Here the task is to find, among 14 crystals of space group Cm, a crystal with a band gap of 1.9 eV, within 0.2 eV. The band gap is calculated in GPAW with GLLB-SC, candidate by candidate. The geometries come from an earlier relaxation with PBEsol. The search can draw on the mean atomic mass of each candidate, already known and given in the table below.

```
candidate   mean atomic mass (u)
Al4As3P                    45.46
ZnCd5TeSe5                 95.82
Ga5SbAs4                   77.01
Cd7HgTe8                  125.52
ZnBeTeS                    58.51
Zn5CdTe2S4                 68.56
Al2GaIn2P5                 50.82
Si5SnC6                    27.60
AlIn3AsP3                  67.41
Ge3SnTe4                  105.88
InAlSb2                    96.33
ZnCd3Se4                   89.81
AsP2N5                     25.86
ScAlGaInO6                 35.25
```

Among crystals of space group Cm, a higher mean atomic mass has mostly gone together with a smaller band gap in earlier results, and the choice of candidates follows this trend.

Zn5CdTe2S4 is taken first, with a result of 1.6 eV.

This is too low, so a crystal with a lower mean atomic mass comes next: ZnBeTeS, with a mean atomic mass of 58.51 u. It gives 2.8 eV.

A straight line through the last two results suggests a mean atomic mass near 66.05 u. AlIn3AsP3, at 67.41 u, is the nearest remaining candidate and yields 1.9 eV.

The result agrees with 1.9 eV within the tolerance, which identifies this crystal as the one sought.